Which of the 10 crystals that contain aluminium has a maximum zone-centre phonon frequency without LO shift of 343 cm⁻¹, to within 20 cm⁻¹? The maximum zone-centre phonon frequency without LO shift is calculated for one candidate at a time with PBEsol in VASP 6.6.1. The mean atomic mass of each candidate is already known and is listed below.

```json
[
  {"candidate": "TiAlC2 (R-3m)", "mean atomic mass (u)": 24.7},
  {"candidate": "Al4SbAs2P (I-4)", "mean atomic mass (u)": 51.3},
  {"candidate": "TiNbAl2 (I-4m2)", "mean atomic mass (u)": 48.7},
  {"candidate": "MnAlCu2 (Heusler)", "mean atomic mass (u)": 52.3},
  {"candidate": "Al3Ga2P5 (I-4m2)", "mean atomic mass (u)": 37.5},
  {"candidate": "AlPt (P2_13)", "mean atomic mass (u)": 111.0},
  {"candidate": "Al2B2SbAs3 (Cm)", "mean atomic mass (u)": 52.8},
  {"candidate": "CsAlC2O6 (R-3)", "mean atomic mass (u)": 28.0},
  {"candidate": "Sc2Al3InN6 (P-3m1)", "mean atomic mass (u)": 30.8},
  {"candidate": "Al4Sb3P (Pmm2)", "mean atomic mass (u)": 63.0}
]
```

Earlier results for crystals that contain aluminium show that those with a higher mean atomic mass mostly have a lower maximum zone-centre phonon frequency without LO shift, and this guides the choice of the next candidate. First, TiAlC2 is calculated, giving 685 cm⁻¹. Since the value is too high, TiNbAl2 is tried next because of its higher mean atomic mass of 48.7 u. Its result is 355 cm⁻¹. With this result inside the tolerance, the crystal sought has been found.